**Searching over strain along [0001] under uniaxial stress for a target band gap in Zn4CdS5 (R3m)**

Using LDA in SIESTA, I searched for the strain along [0001] under uniaxial stress that brings the band gap of Zn4CdS5 (R3m) to 1.58 eV, within 0.01 eV. Before these calculations, the crystal structures were relaxed with PBEsol. The available settings are -1, 0, +1 and +2 %. No runs are possible between or beyond these values.

At +2 %, the first run gave 1.48 eV.

The first run, made at the limit of the available settings, produced a value that was too low. All remaining candidates therefore lay on one side of it, and of these I took 0 %, which gave 1.62 eV.

A straight line through the last two runs reaches the target at about +0.6 %. The nearest setting available is +1 %, and it gave 1.56 eV.

No setting met the tolerance. The target of 1.58 eV lies between the results for 0 % and +1 %, which are neighbouring settings, but neither result is close enough. The closer of the two is +1 %, at 1.56 eV. A straight line between the two results reaches the target at about +0.7 %.